I looked for the biaxial strain in the (10-10) plane at which the volume per atom of Co4Si3Ge (R3) hits 10.573 Å³ (tolerance 0.020 Å³), using PBEsol in VASP 6.6.1. Runs are only available at -3.6, -2.4, -1.2 and 0 %.

A first run at 0 % gives 10.890 Å³. So far the result is too high. Because stretching a crystal usually gives it more volume, the setting moves to -2.4 %, which gives 10.585 Å³. That is close enough, so the search stops after two runs.